The target for Ga3InSb4 (P-43m) is a volume per atom of 31.0 Å³, within 0.1 Å³. The setting to find is the biaxial strain in the (111) plane, and PBE calculations in VASP 6.6.1 are used for it. The choice is limited to -2.25, -1.5, -0.75 and 0 %. Settings in between can't be run.

A first run at 0 % comes out at 31.6 Å³. So far the result is too high. We know that stretching a crystal usually gives it more volume. That points to −1.5 %, which gives 30.9 Å³. With 30.9 Å³ at −1.5 %, the target is met after two runs.